# Crystals of space group I4_1/a that contain oxygen: looking for a chosen lattice parameter a

We look for a crystal with a lattice parameter a of 4.701 Å, give or take 0.060 Å, among 9 crystals of space group I4_1/a that contain oxygen. The lattice parameter a is computed for one candidate after another, with PW91 in SIESTA.

Below is the mean atomic mass for all candidates, known before the search starts.

| candidate | mean atomic mass (u) |
|---|---|
| ZrHfO4 | 56 |
| AgTcO4 | 45 |
| BaAu2O4 | 85 |
| SnSiO4 | 35 |
| ZrSiO4 | 31 |
| SrAu2O4 | 78 |
| VInO4 | 38 |
| HfTiO4 | 48 |
| CaAu2O4 | 71 |

To pick the next candidate, it helps that in earlier results for crystals of space group I4_1/a that contain oxygen, those with a higher mean atomic mass mostly had a larger lattice parameter a. We start with CaAu2O4, which gives a lattice parameter a of 6.061 Å. The result is too high, so the next mean atomic mass should be lower. SnSiO4 has 35 u. It gives 4.739 Å. This is the crystal we were looking for, so the search stops here.